For GaSe (P6_3mc), the number of layers required to bring the band gap to 3.29 eV, within 0.07 eV, was established by a series of GLLB-SC calculations with GPAW. The atomic positions and cell parameters had been optimized with PBE+D3(BJ) before these calculations were performed. Runs can be performed only at the settings 1, 2, 3 and 4 layers, and no intermediate values are accessible.

A first run at 3 layers gave 2.11 eV.

As the result fell short of the target and one run does not indicate the direction, a second calculation was performed at 1 layer, yielding 3.28 eV.

The target of 3.29 eV is thus met within the tolerance, and the search was concluded after two runs.